Task: among 11 crystals that contain boron, find one with a maximum atomic spin moment of 1.82 μB ± 0.20 μB. Each candidate is calculated separately with PBE+U in VASP.

For every candidate, the volume per atom is already available from previous calculations and is listed below.

```
candidate   structure  volume per atom (Å³)
Eu3VB7           Cmcm                  12.8
Mn3BPO7            Cm                  12.4
EuSi2B2        I4/mcm                  17.6
Li2Ni2B2O7      P-31c                  11.2
CsVB2O6        Pmn2_1                  15.7
EuMn6Fe6B6       R-3m                  10.8
Gd2FeRh5B2     P4/mbm                  14.6
CaMn2B2O6      I4/mcm                  12.6
Gd6Ti2B5         R-3m                  21.9
Na2Ni2B2O7         Cc                  12.3
Ni2B2O5           P-1                   9.6
```

Guide for the choice: in earlier results for crystals that contain boron, the maximum atomic spin moment was mostly larger where the volume per atom was larger. Li2Ni2B2O7 comes first and gives 2.05 μB. Above the target. Next is EuMn6Fe6B6, whose volume per atom is smaller at 10.8 Å³, with a result of 6.66 μB. The result for EuMn6Fe6B6 moved away from the target, against the rule of thumb, so the volume per atom is not all that matters. Since that is too high, Ni2B2O5, with a smaller volume per atom of 9.6 Å³, is next. Result: 1.81 μB. That is the crystal sought. Search complete after three runs.